The aim of this part of the work was to locate the share of S replaced by Se for which the lattice parameter c of LaSO (Cmce) equals 6.07 Å within a tolerance of 0.01 Å. The calculations were carried out with SevenNet-l3i5 in SevenNet 0.13.0. Since runs are possible only at 0, 25, 50, 75 and 100 %, the answer is restricted to these values.

An initial calculation at 0 % yields 5.95 Å. The opening run used an extreme setting and fell short of the target. This left settings on only one side to test, so 50 % was tried next and yielded 6.00 Å.

Although the change went the right way, it was too small, and the next calculation was therefore made further on, at 75 %. It yields 6.04 Å. Drawing a straight line through the last two points suggests that the target is reached at roughly 94 %. At the nearest available setting, 100 %, the calculation yields 6.07 Å. The result is thus within the tolerance, and the search concluded after four runs in total.